# On the strain along a shortest lattice vector under uniaxial stress required for a given band gap of GaS (single layer)

For GaS (single layer), the strain along a shortest lattice vector under uniaxial stress is sought at which the band gap comes to 2.03 eV, within 0.01 eV. Each run is a calculation with PW91 in GPAW. The set of settings at which calculations were possible is limited to -1.6, -0.8, 0, +0.8 and +1.6 %.

At 0 %, the initial run yields 2.18 eV. As the value is too high and the direction of change is not yet known, a further calculation is performed at +1.6 %. It gives 2.03 eV. Since this agrees with the target of 2.03 eV to within the tolerance, the search concludes after two runs.